### Using the biaxial strain in the (001) plane to reach a given band gap for In6Se7 (P2_1/m)

At what biaxial strain in the (001) plane does the band gap of In6Se7 (P2_1/m) reach 0.288 eV, to within 0.009 eV? We answer this with calculations using r2SCAN in VASP. The runs are restricted to 0, +0.8, +1.6 and +2.4 %, and no other settings can be used.

The first run, at 0 %, gives 0.170 eV. At the extreme setting the value is too low. With no setting further out to try, the search has to continue on the opposite side, and +0.8 % is the next candidate. Its result is 0.230 eV. A linear estimate from the last two runs puts the target at about +1.57 %. The nearest setting we can use is +1.6 %, giving 0.289 eV. This result is close enough to the target, so no further runs are needed.